We run the unnamed code with r2SCAN at several values of the biaxial strain in the (111) plane until the strain normal to the plane of HgSe (zinc blende) lies within 0.20 % of 1.72 %. Runs are possible only at -2.4, -1.2, +1.2 and +2.4 %, and the search therefore stays within this set.

The first run, at -1.2 %, gives 1.14 %. The current value is too low. Since a crystal that is stretched in a plane usually gets thinner across it, the search moves to -2.4 %, which gives 2.29 %. Neither -2.4 % nor -1.2 % gives a result within the tolerance, although the target of 1.72 % lies between them and no setting exists in between. The closer of the two is -2.4 % with 2.29 %. Drawing a straight line between both results, we estimate -1.8 %.